The target is a band gap of 1.860 eV ± 0.100 eV. Among 11 crystals of three elements, candidates are calculated one by one using optB88-vdW (VASP). Structural relaxation was performed with PBEsol before the property calculations. For guidance, the already known mean atomic mass of the candidates is tabulated below.

```
candidate          mean atomic mass (u)
GaAlN2 (P4/mmm)                    31.2
Nb2AsP (Imm2)                      72.9
TaCuS3 (Pnma)                      68.1
HfTiO4 (C2/m)                      48.4
ZrMn6Sn6 (P6/mmm)                  87.2
ScAlO3 (Pnma)                      24.0
FeCo2Pd (P2_1/m)                   70.0
ZnPbS2 (I4/mcm)                    84.2
LaGaNi4 (P-6m2)                    73.9
Al5InSb6 (Pmm2)                    81.7
Si2Ge3Sn (C222)                    65.5
```

Among crystals of three elements, previous calculations indicate that those with a higher mean atomic mass mostly have a smaller band gap, which is used to select the next candidate.

1. The search starts with ScAlO3: 3.589 eV.
2. The next candidate, HfTiO4, has a higher mean atomic mass of 48.4 u, chosen because the last result was too high. Its result is 3.346 eV.
3. Since the result is too high, the next candidate has a higher mean atomic mass. FeCo2Pd, with 70.0 u, gives 0.000 eV.
4. Assuming a straight line through the last two results, the target lies at a mean atomic mass of about 58.0 u. Si2Ge3Sn (65.5 u) is closest and yields 0.233 eV.

Over four runs, the search yields no match. A mean atomic mass between 48.4 u and 65.5 u is indicated for the sought crystal by the data obtained and by the search rule. Among the untried candidates, none lies within these bounds. HfTiO4 gives the closest result, 3.346 eV.